### Choosing among crystals of space group P4/mmm to match a set elastic constant C13

The aim is to find a crystal among 11 crystals of space group P4/mmm whose elastic constant C13 is 105.24 GPa, accurate to 6.00 GPa. Candidates are run one at a time with MACE-MPA-0 in MACE. The volume per atom of each candidate is already known from earlier calculations and is listed below.

| candidate | volume per atom (Å³) |
|---|---|
| Co2RuMo | 12.55 |
| BaSrTaSnO6 | 14.55 |
| Hf2ZnPd | 18.20 |
| TiVC2 | 9.48 |
| Ba2FeSnO6 | 13.90 |
| TaCo2Ru | 13.09 |
| SnPb3Te3S | 33.10 |
| HfWC2 | 11.34 |
| TaCo2Rh | 13.14 |
| Ti5Ir3 | 15.12 |
| Sr2TaRuO6 | 13.29 |

Among crystals of space group P4/mmm, a larger volume per atom has mostly gone with a lower elastic constant C13 in earlier results. We use this to choose the next candidate.

The first candidate is BaSrTaSnO6, and its elastic constant C13 comes out as 41.12 GPa.

This is below the target, so we move to a crystal with a smaller volume per atom, namely TiVC2 (9.48 Å³), which gives 133.82 GPa.

From a straight line through the last two results, the volume per atom we want is about 11.04 Å³. The nearest remaining candidate is HfWC2 (11.34 Å³), giving 164.59 GPa.

The result for HfWC2 has moved away from the target, against the rule of thumb, so the volume per atom is clearly not all that counts. The search continues. Since the value is too high, a crystal with a larger volume per atom comes next. That is Sr2TaRuO6, at 13.29 Å³, and it yields 106.94 GPa.

That makes this the crystal we were after, and the search is complete.